The search covers 11 crystals of three elements. The target is a formation energy of -2.93 eV/atom with a tolerance of 0.10 eV/atom, and each candidate is calculated singly with PBEsol in CP2K 2026.2. The mean nearest-neighbour distance of every candidate is known from earlier calculations. The following table collects these values.

```
candidate  structure  mean nearest-neighbour distance (Å)
TaAlO4         I-4m2                               1.9417
Al3NiRh2      P4/mmm                               2.5425
WSnO5             Cc                               1.8766
Pt4SiPb3          Pm                               2.5830
GaInSe3       I4/mcm                               2.6284
NiPtRu2         P3m1                               2.5613
HfSiO4          F222                               1.7245
Si5Ge3C4          Pm                               1.9352
In3Ni3Sn2         Pm                               2.6186
AlGaSe3          R-3                               2.5271
Ti2ZnNi       P4/mmm                               2.6090
```

Among crystals of three elements, the mean nearest-neighbour distance and the formation energy mostly rise together, according to earlier results. The search uses this relation.

1. The search starts with GaInSe3, which gives -0.08 eV/atom.
2. The target lies below this value. The next crystal should have a smaller mean nearest-neighbour distance, and HfSiO4, at 1.7245 Å, is chosen. Its result is -2.98 eV/atom.

This crystal is therefore the one sought, and the search ends.